### Selecting among films that contain arsenic by minimum direct gap

The aim here is to find which of 9 films that contain arsenic has a minimum direct gap of 0.44 eV within 0.06 eV, calculating the minimum direct gap with PBEsol in GPAW for one candidate at a time.

For each candidate, the mean nearest-neighbour distance is already known from previous calculations and is shown below.

| candidate | crystal structure | film | mean nearest-neighbour distance (Å) |
|---|---|---|---|
| Al2AsP(11-20) | R3m | 17.8 Å | 2.38 |
| InAs(10-10) | wurtzite | 14.9 Å | 2.61 |
| In2AsP(11-20) | R3m | 6.3 Å | 2.55 |
| Al2In3As2P3(010) | Cm | 6.1 Å | 2.43 |
| GaIn2As3(11-20) | P3m1 | 4.2 Å | 2.50 |
| KAsF6(11-20) | R-3 | 7.4 Å | 1.89 |
| CaBe2As2(11-20) | P-3m1 | 3.9 Å | 2.35 |
| Ga3Sb2As(10-10) | – | 11 Å, As at the surface | 2.54 |
| Al5As4P(100) | Imm2 | 4.0 Å | 2.37 |

Earlier results for films that contain arsenic show that those with a larger mean nearest-neighbour distance mostly have a smaller minimum direct gap, and this guided the choice of candidates. Starting with GaIn2As3(11-20), the calculation yields 1.70 eV. To bring the value down, the search moves to a larger mean nearest-neighbour distance and takes InAs(10-10) (2.61 Å), which gives 0.41 eV. This is the crystal that was sought, and the search ends here.